The search asks which of 12 films that contain arsenic has an ionisation energy of 4.755 eV, within 0.050 eV. The ionisation energy is calculated with PBEsol in CP2K, one candidate at a time.

The table below shows the band gap of every candidate, as known from earlier calculations.

```
candidate         crystal structure                     film  band gap (eV)
AlAs(110)                         –   8 Å, As at the surface          1.024
Ga2In2SbAs3(010)                 Cm                    8.5 Å          0.830
Ga5Sb4As(100)                   I-4                   14.3 Å          0.581
Al2AsP(110)                       –    8 Å, P at the surface          1.123
AlIn2As2P(010)                 Imm2                   18.7 Å          0.805
GaAs(110)                         –  10 Å, As at the surface          0.647
Ga5Sb2As3(110)                    –  10 Å, Sb at the surface          0.232
In3Sb2As(100)                 I-4m2                    9.1 Å          0.550
In2B2AsP3(11-20)                  –   7 Å, As at the surface          0.541
LiAsSe2(110)                   C2/m                   10.9 Å          0.449
YAsO4(110)                 I4_1/amd                    5.0 Å          3.296
CdGeAs2(110)                  I-42d                    4.2 Å          0.951
```

In earlier results for films that contain arsenic, a higher ionisation energy mostly appears together with a larger band gap, and the search used this relation to decide which candidates to calculate.

Calculating AlIn2As2P(010) first yields an ionisation energy of 4.986 eV.

Being above the target, this calls for a smaller band gap. The next candidate is therefore Ga5Sb4As(100), whose band gap of 0.581 eV leads to 4.746 eV.

This crystal is therefore the one the search was looking for, found after two runs.